For YCrO3 (R-3c), the biaxial strain in the (0001) plane is varied until the volume per atom comes to 10.900 Å³ within 0.009 Å³. Method: PBE, program: VASP 6.6.1. The available settings are limited to -1.5, -1, -0.5 and 0 %.

At 0 %, 11.081 Å³ is obtained. The value so far is too high. Since stretching a crystal usually gives it more volume, the next setting was taken on the side this indicates: −1 %, which gave 10.963 Å³. The linear estimate is about −1.53 %. Nearest setting: −1.5 %. Result: 10.906 Å³. The result lies within the tolerance of the target, so the search was ended after three runs.

All runs described above are listed below in the order in which they were carried out.

| strain (%) | volume per atom (Å³) |
|---|---|
| 0 | 11.081 |
| −1 | 10.963 |
| −1.5 | 10.906 |